## Target mean nearest-neighbour distance for Mg5ZnO6 (Cmmm): search over pressure

The question for Mg5ZnO6 (Cmmm) is which pressure gives a mean nearest-neighbour distance of 2.067 Å within 0.002 Å. Runs with rigid-ion Morse in LAMMPS settle it. Calculations can be done at 0, 4, 8 and 12 GPa only, which sets the resolution of the answer.

At 0 GPa, the first result is 2.107 Å. So far the result is too high. It is known that pressure usually brings the atoms closer together. This points to 8 GPa as the next setting, which yields 2.078 Å.

A linear estimate from the last two runs puts the target near 11.0 GPa. We run at 12 GPa, the closest available setting, and obtain 2.066 Å. The result is close enough to 2.067 Å, and no further runs are needed.

The table below lists all runs described above, in the order in which they were made.

```
pressure (GPa)  mean nearest-neighbour distance (Å)
0                                             2.107
8                                             2.078
12                                            2.066
```